Determination of the biaxial strain in the (111) plane at which CdS (zinc blende) reaches a specified strain normal to the plane

The aim is to determine the biaxial strain in the (111) plane for which CdS (zinc blende) attains a strain normal to the plane of 1.202 %, within a tolerance of 0.200 %. The calculations are carried out in Quantum ESPRESSO with PBE. Calculations are available only at the following settings: -3, -1.5, +1.5 and +3 %.

At +1.5 %, the initial calculation yields -1.240 %.

So far the result is too low. It is known that a crystal that is stretched in a plane usually gets thinner across it. The search therefore moves to -3 %, which yields 2.535 %.

A linear estimate based on the last two results places the target near -1.4 %. The closest setting that can be used is -1.5 %, and it yields 1.252 %.

The deviation from the target is within the tolerance, and the search stops here.